Searching crystals of four elements for a given mean nearest-neighbour distance

Among 11 crystals of four elements, we look for one with a mean nearest-neighbour distance of 2.1466 Å, to within 0.0400 Å. Each candidate is calculated in turn, with PBEsol in GPAW 26.7.0. Each candidate's mean atomic mass is known in advance, and the table lists it.

| candidate | structure | mean atomic mass (u) |
|---|---|---|
| AlCoNiRu | F-43m | 61.42 |
| CaYAsS | P4/mmm | 58.99 |
| YSc4AlN6 | Cm | 31.65 |
| Zr3TeSe3S2 | R3 | 78.03 |
| ZnCdGe2P4 | I-4 | 55.87 |
| SiGeSnN4 | Cc | 39.35 |
| Al2Ga2Sb3As | P3m1 | 79.20 |
| Cd2Cu2AsP | P-6m2 | 76.30 |
| AlInCu2O4 | P-3m1 | 41.61 |
| TiAlNiRu | P4mm | 58.65 |
| CaMgMn2Bi4 | Pmm2 | 126.27 |

For crystals of four elements, earlier results suggest a simple rule: a higher mean atomic mass mostly means a larger mean nearest-neighbour distance. We follow it here.

The first candidate is CaYAsS, and its mean nearest-neighbour distance comes out as 2.8480 Å. The value is too high. Going to a lower mean atomic mass, the next candidate is YSc4AlN6 at 31.65 u, giving 2.1626 Å. So this is the crystal we wanted, and the search ends here.